The search covered 14 crystals that contain indium, and the aim was a maximum zone-centre phonon frequency without LO shift of 550 cm⁻¹, within 30 cm⁻¹. The maximum zone-centre phonon frequency without LO shift was obtained for each candidate in turn with PBEsol in VASP.

The table below lists the mean nearest-neighbour distance of the candidates, taken from earlier calculations.

| candidate | mean nearest-neighbour distance (Å) |
|---|---|
| Ga4InAs2P3 (R3m) | 2.3892 |
| InF3 (ReO3 type) | 2.0727 |
| Li3InN2 (I4_1/amd) | 1.9422 |
| In2PN (R3m) | 2.2666 |
| InNi3 (Cu3Au type) | 2.6050 |
| In2PN (P3m1) | 2.2661 |
| AlGaIn2Sb4 (Cm) | 2.6988 |
| InAu2Pd (P4/mmm) | 2.8708 |
| ScIn2N3 (P-3m1) | 2.2839 |
| InOF (R-3m) | 2.2150 |
| Y2AlInN4 (R3m) | 2.2818 |
| AlIn6Sb4P3 (R3m) | 2.6280 |
| InBPN (Pmc2_1) | 1.8415 |
| AlIn4As5 (I-4m2) | 2.5871 |

Earlier results for crystals that contain indium had shown that those with a larger mean nearest-neighbour distance mostly had a lower maximum zone-centre phonon frequency without LO shift, and this guided the choice.

For InNi3, the first candidate, the maximum zone-centre phonon frequency without LO shift was 257 cm⁻¹.

As the value was below the target, InOF was calculated next, having a smaller mean nearest-neighbour distance, 2.2150 Å. It gave 477 cm⁻¹.

A straight line through the two most recent results met the target at a mean nearest-neighbour distance of about 2.0856 Å. Since InF3 came nearest with 2.0727 Å, it was taken next and gave 542 cm⁻¹.

This crystal matched the target, and the search was complete after three runs.